## Finding the strain along [010] under uniaxial stress that gives GeSnBi4Te8 (Cm) the wanted volume per atom

This search concerns GeSnBi4Te8 (Cm). We want the strain along [010] under uniaxial stress at which its volume per atom is 32.94 Å³, within 0.02 Å³. All runs use vdW-DF-C09 in SIESTA 5.4.2. Only the settings -1.5, 0, +1.5 and +3 % can be used for the runs.

Run 1 is at 0 %. We get 32.64 Å³. With +3 % we get 32.94 Å³. We chose this setting because the last value was too low and stretching a crystal usually gives it more volume. We are close enough to 32.94 Å³ now, so we stop. In total we made two runs.